For GaInO3 (R3c), the minimum direct gap is to reach 2.96 eV, within 0.03 eV. The biaxial strain in the (11-20) plane needed for this is found with GLLB-SC calculations in GPAW 26.7.0. The structures used here come from an earlier relaxation with PBE. Runs are available only at -3, -1.5, 0, +1.5 and +3 %.

The first run, at 0 %, gives 3.34 eV. This is too high. One run does not show which way to go. So a second run is made at +3 %. It gives 2.96 eV. The result is close enough to the target. The search took two runs.